Calculations with PET-OMAD-S in UPET, one candidate at a time, look for a density of 2.937 g/cm³ within 0.200 g/cm³ among 10 crystals that contain oxygen. Known mean atomic mass of each candidate:

| candidate | structure | mean atomic mass (u) |
|---|---|---|
| PbGeO3 | Cm | 65.57 |
| SiO2 | P4_2/mnm | 20.03 |
| K2Si2O5 | I4_1/a | 23.82 |
| ZnCdSi2O6 | R3 | 33.00 |
| BeO | wurtzite | 12.51 |
| Li7BiO6 | R3 | 25.25 |
| ZrHf2NbO8 | Amm2 | 55.76 |
| CrWO6 | P4/mbm | 41.48 |
| ZrO2 | Pca2_1 | 41.07 |
| MgIr2O4 | spinel | 67.53 |

Previous results for crystals that contain oxygen mostly pair a higher mean atomic mass with a higher density, and candidates are chosen accordingly. First candidate: ZnCdSi2O6, 5.597 g/cm³. The value is above the target, so the next candidate has a lower mean atomic mass. This is BeO (12.51 u), which gives 3.020 g/cm³. This crystal is the one looked for, and the search ends here.